One at a time, 10 crystals of four elements are examined with PBEsol in Quantum ESPRESSO to find a crystal whose formation energy comes to −0.7503 eV/atom, within 0.1000 eV/atom.

For each candidate, the mean atomic mass is available in advance, as shown here.

```
candidate   structure  mean atomic mass (u)
TiAlCoPt         Pmmm                    82
YAlB2N4          P3m1                    24
TaVCN          P4/mmm                    64
HgSn2Te2Se       P3m1                   129
Si3Ge3PbC        Pmm2                    65
Li2NbBiSe6        R-3                    79
ZnCr4CuSe8      F-43m                    69
Ba2ScNbO6       Fm-3m                    51
MgAl4CuO8       F-43m                    23
ZrHfTi2O8        Amm2                    41
```

The choice of candidates is guided by a trend seen in earlier results for crystals of four elements, in which a higher mean atomic mass is mostly accompanied by a higher formation energy.

1. The search starts with Ba2ScNbO6, which gives −3.2370 eV/atom.
2. The last result lies below the target, which points to a crystal with a higher mean atomic mass. HgSn2Te2Se, at 129 u, produces −0.2331 eV/atom.
3. With the value above the target, TiAlCoPt is chosen for its lower mean atomic mass of 82 u. Its result is −0.6772 eV/atom.

That matches the target of −0.7503 eV/atom, so this crystal is the one being looked for.